# Solution: choosing the biaxial strain in the (001) plane that gives CoPdTe4 (P2/m) its wanted mean nearest-neighbour distance

Question: which biaxial strain in the (001) plane gives CoPdTe4 (P2/m) a mean nearest-neighbour distance of 2.5292 Å, within 0.0004 Å? It is answered by runs with LDA in the unnamed plane-wave code. Only the following settings are available: -2.4, -1.6, -0.8 and 0 %.

Starting at 0 %, the result is 2.5322 Å.

Next step: −0.8 %, chosen because the value is too high and stretching a crystal usually moves its atoms apart. This run gives 2.5291 Å.

That result is close enough to the target of 2.5292 Å, and the search stops after two runs.

Exactly 2.5292 Å would lie near −0.774 %, interpolated between the runs.